For LaInAg2 (Heusler), the biaxial strain in the (110) plane was sought at which the density equalled 8.805 g/cm³ to within 0.020 g/cm³. All runs used PBEsol in Quantum ESPRESSO. No runs could be made outside the settings -1.5, 0, +1.5 and +3 %.

The first run, at +1.5 %, gave 8.569 g/cm³. It was known that stretching a crystal usually lowers its density. As the current value was too low, the search moved to -1.5 %, which gave 8.799 g/cm³. That value lay within the tolerance, and the search was closed.